For Sn3TeSe5 (R3), the biaxial strain in the (0001) plane is varied until the minimum direct gap is within 0.004 eV of 1.195 eV. The runs use HSE06 in VASP. Geometries come from a prior relaxation with r2SCAN+rVV10. No runs can be made at settings other than -1.5, -0.75, 0, +0.75 and +1.5 %.

Starting at +1.5 %, the result is 1.104 eV. Starting from an extreme setting gave a value that is too low. That leaves settings on one side only, and the next run, with 0 %, gives 1.154 eV.

The last two runs define a straight line that meets the target at about -1.23 %. Running at the nearest available setting, -1.5 %, gives 1.197 eV. With this result the target of 1.195 eV is met within the tolerance, after three runs in total.